For MgGeN2 (R3m), the biaxial strain in the (0001) plane is varied until the strain normal to the plane is within 0.1 % of -0.3 %. All runs use PBE in VASP. No runs are provided outside the set -1.5, -0.75, +0.75 and +1.5 %.

At -1.5 %, the first calculation yields 0.6 %. -0.75 % is chosen next. The value so far is too high, and a crystal that is stretched in a plane usually gets thinner across it. The run with -0.75 % gives 0.3 %.

The last two runs, joined by a straight line, give an estimate of +0.75 %. At +0.75 %, the nearest setting available, the result is -0.3 %. This value meets the target within the tolerance, and the search is finished after three runs.